This example shows how to search for the biaxial strain in the (001) plane that brings the minimum direct gap of SrH2 (Pnma) to 3.640 eV, within 0.010 eV. Each run is a WC calculation in SIESTA. Only the following settings are available for the runs: -3.6, -2.4, -1.2 and 0 %.

A first run at 0 % returns 3.759 eV. Our first run sat at one end of the range of settings, and the value it gave was too high. The only way forward is towards the other end, so we try −2.4 % next and obtain 3.674 eV. Using a linear estimate based on the last two runs, the target should lie at about −3.4 %. We try −3.6 %, the nearest available setting, which gives 3.620 eV. Between the neighbouring settings −3.6 % and −2.4 %, the result passes the target of 3.640 eV, yet neither lands within the tolerance. The search therefore ends without a match. The nearest result is 3.620 eV, for −3.6 %, and interpolating in a straight line puts the target at about −3.2 %.